### Search over strain along [0001] under uniaxial stress for a set minimum direct gap in ZrS2 (CdI2 type)

Calculations with M06-SX, run in VASP, are used to find the strain along [0001] under uniaxial stress at which ZrS2 (CdI2 type) has a minimum direct gap of 2.89 eV to within 0.01 eV. Structures come from an earlier relaxation with HSE06+D3. No settings other than -1.5, -1, -0.5 and 0 % are available for calculation.

The search starts at 0 %, which gives 2.95 eV. The search began at one end of the range, where the value came out too high. Moving to the only side left, -0.5 % gives 2.92 eV. A linear estimate from the last two runs puts the target near -1.00 %. The closest setting available, -1 %, gives 2.89 eV. That meets the target of 2.89 eV within the tolerance, and the search stops after three runs.